## Finding the biaxial strain in the (110) plane that gives Pt2Si (I4/mmm) a chosen volume per atom

Using PBEsol in VASP 6.6.1, we look for the biaxial strain in the (110) plane that brings the volume per atom of Pt2Si (I4/mmm) to 15.6 Å³, with a tolerance of 0.1 Å³. The available settings are limited to 0, +1.2, +2.4 and +3.6 %.

Starting at +2.4 %, the result is 15.8 Å³. Our current value is too high, and stretching a crystal usually gives it more volume. The search therefore moves to 0 %, which gives 15.3 Å³. A linear estimate from the last two runs points to about +1.4 %. The nearest setting we can use is +1.2 %, and it gives 15.6 Å³. That is within the tolerance, so the search ends here.